**Which of the crystals of space group I4/mcm meets the band gap requirement**

The task is to find which of 10 crystals of space group I4/mcm has a band gap of 3.559 eV, within 0.100 eV. We calculate the band gap one candidate at a time with PBE in the unnamed plane-wave code.

The following table gives the formation energy of the candidates, taken from earlier calculations.

| candidate | formation energy (eV/atom) |
|---|---|
| SrTiO3 | −3.141 |
| ZnPbS2 | −0.506 |
| CaMnF4 | −3.102 |
| SrZrO3 | −3.279 |
| Na2Au | −0.283 |
| ZnPbTe2 | −0.294 |
| SrHfO3 | −3.324 |
| LaTiO3 | −3.193 |
| LaAlO3 | −3.273 |
| AlGaO3 | −1.968 |

Among crystals of space group I4/mcm, those with a higher formation energy mostly have a smaller band gap, according to earlier results. We use this to choose the next candidate. The first candidate is ZnPbS2, with a band gap of 0.000 eV. Below target. Next comes SrHfO3, with a lower formation energy (−3.324 eV/atom), and the result is 4.116 eV. Fitting a straight line to the last two points gives a formation energy of roughly −2.943 eV/atom. Of the remaining crystals, CaMnF4 comes closest at −3.102 eV/atom. It yields 2.325 eV. A linear estimate places the target at about −3.255 eV/atom in formation energy, so we run LaAlO3, whose formation energy of −3.273 eV/atom is nearest. The result is 3.571 eV. This crystal meets the target of 3.559 eV, so the search ends after four runs.